### Worked solution: matching the minimum direct gap of Al3Ga5Se6S2 (P3m1) by choice of biaxial strain in the (0001) plane

The task is to find the biaxial strain in the (0001) plane that brings the minimum direct gap of Al3Ga5Se6S2 (P3m1) to 1.93 eV within 0.05 eV. I use HSE06@PBE in GPAW for each run. I took the crystal structures from earlier relaxations with PBE+D3(BJ). Runs are only possible at -1, 0, +1 and +2 %.

My first calculation is at 0 %, and the result is 1.82 eV. The value is below the target. To learn which direction raises it, I run a second point at +2 % and get 1.32 eV. The direction was wrong, so my next run is at -1 %, on the opposite side, giving 2.08 eV. Between the neighbouring settings -1 % and 0 % the result passes the target of 1.93 eV, but neither comes close enough. The nearest is 0 % at 1.82 eV. Interpolating linearly, I estimate the target would be reached at about -0.4 %.